**Screening crystals that contain gallium by their band gap**

The target is a band gap of 1.1 eV, with a tolerance of 0.1 eV. There are 11 crystals that contain gallium to choose from. We calculate them one at a time, with PBE in Quantum ESPRESSO. We already know the mean atomic mass of each candidate. They are shown in the table below.

| candidate | mean atomic mass (u) |
|---|---|
| Ga3BP4 (R3m) | 43 |
| GaCd2CuSe4 (Cm) | 84 |
| LaGa2BO6 (R32) | 39 |
| Al2Ga2Sb3As (Pm) | 79 |
| Al4Ga4As3PN4 (R3m) | 44 |
| GaCuTe2 (R-3m) | 97 |
| AlGaIn2N4 (Fmm2) | 48 |
| AlGa3P4 (P-43m) | 45 |
| GaAuS2 (P3m1) | 83 |
| Ga8SbAsP6 (Cm) | 59 |
| GaPSe4 (I-4) | 69 |

The mean atomic mass is a good guide here. For crystals that contain gallium, earlier results show that a higher mean atomic mass mostly means a smaller band gap. We choose candidates with this in mind.

1. The first candidate is AlGaIn2N4. Its band gap comes out as 0.7 eV.
2. The target is higher than this. We move to a crystal with a lower mean atomic mass. That is Ga3BP4, at 43 u. The result is 0.7 eV.
3. This result is too low. So we pick a crystal with a lower mean atomic mass. We choose LaGa2BO6, whose mean atomic mass is 39 u. It gives 1.2 eV.

Here we have found the crystal we were looking for. No more candidates need checking.